Aim: find which of 8 crystals of space group C2/m that contain nickel has a mean nearest-neighbour distance of 2.40 Å, within 0.02 Å. The mean nearest-neighbour distance is calculated with PBEsol in VASP, one candidate at a time. Known mean atomic mass of the candidates:

| candidate | mean atomic mass (u) |
|---|---|
| FeNiB8 | 20.10 |
| Ni2AsP | 55.82 |
| Co4Ni | 58.89 |
| Fe3Ni2 | 56.98 |
| Ca4CoNiO6 | 31.16 |
| Fe2Ni3 | 57.55 |
| Ni3RuSi8 | 41.82 |
| Co2NiPt | 92.91 |

Guide for the search: in earlier results for crystals of space group C2/m that contain nickel, the mean nearest-neighbour distance is mostly larger where the mean atomic mass is higher. The first candidate, Ni2AsP, gives 2.29 Å. Below the target. Next candidate: Fe2Ni3, with a higher mean atomic mass of 57.55 u. Result: 2.45 Å. Too high. So the next candidate has a lower mean atomic mass. This is Fe3Ni2, at 56.98 u. Result: 2.40 Å. The result is within the tolerance. This crystal is the answer. The search took three runs.